Calculations with LDA in VASP are used to find, among 12 crystals that contain indium, a crystal with an elastic constant C33 of 251.59 GPa, within 10.00 GPa. The candidates are treated one at a time. Values of the formation energy, obtained in earlier calculations, are available for all candidates and are given below.

| candidate | formation energy (eV/atom) |
|---|---|
| ScIn3O6 (R3) | -2.4145 |
| AgInTe2 (I-42d) | -0.2079 |
| InAgO (P4/mmm) | -0.3720 |
| ScInN2 (R-3m) | -1.1375 |
| Ga2InN3 (P3m1) | -0.5294 |
| Al3In3As5P (P3m1) | -0.3216 |
| Y3InN4 (R-3m) | -1.5893 |
| In4Sb2AsP (I-4) | -0.1346 |
| ScInO3 (R-3) | -2.9203 |
| ScInSe3 (P6_3/mmc) | -0.9469 |
| In3AsP2 (P3m1) | -0.2080 |
| InN (wurtzite) | -0.1975 |

In selecting candidates, use is made of the observation, based on earlier results for crystals that contain indium, that a higher formation energy is mostly associated with a lower elastic constant C33.

Starting with ScIn3O6, the calculated elastic constant C33 is 231.85 GPa. This value is too low, so a crystal with a lower formation energy is considered next: ScInO3, whose formation energy is -2.9203 eV/atom. It gives 245.79 GPa. The deviation from the target lies within the tolerance. This crystal is accordingly the one sought, found after two runs.